### Tuning the band gap of MgCd2S3 (P3m1) by biaxial strain in the (0001) plane

At which biaxial strain in the (0001) plane does the band gap of MgCd2S3 (P3m1) come to 1.500 eV? The tolerance is 0.004 eV. Runs are done with PBEsol in VASP. Calculations can be done for 0, +1.2, +2.4 and +3.6 % and for no other settings.

Run 1, at +3.6 %: 1.300 eV. An extreme setting was used for the first run. The value it gave was too low. The search can only move one way from there. +1.2 % came next. It gave 1.488 eV.

The value moved toward the target but did not reach it. 0 %, further on, gives 1.499 eV. This is close enough. The search is complete after three runs.